We searched among 11 crystals that contain silicon for one with a Young's modulus of 340.97 GPa, within 10.00 GPa, calculating the Young's modulus with PBE in the unnamed code for one candidate at a time. For each candidate, the volume per atom obtained in earlier calculations is given in the table below.

| candidate | structure | volume per atom (Å³) |
|---|---|---|
| WSiGe | Pmmn | 14.548 |
| YScSi2O7 | C2 | 12.451 |
| Si4GeSn3 | P-43m | 26.396 |
| SiSn7 | P3m1 | 34.477 |
| NbSi2 | P6_422 | 14.739 |
| TiTaSi2 | Pmmm | 15.274 |
| Co6MoSi6 | P6/mmm | 11.642 |
| HfSi3O8 | P2/m | 9.180 |
| WMoSi2Ge2 | Cm | 14.501 |
| SiPb3Se | P3m1 | 31.526 |
| CrCo2Si | Heusler | 11.179 |

Since earlier results for crystals that contain silicon show that a lower Young's modulus is mostly found where the volume per atom is larger, the search was directed accordingly.

For the first candidate, WSiGe, we obtain a Young's modulus of 370.56 GPa.

The value exceeds the target, and we therefore selected NbSi2, whose volume per atom of 14.739 Å³ is larger. Its calculation gives 334.11 GPa.

The crystal thus meets the target of 340.97 GPa within the tolerance and is the one the search was aimed at.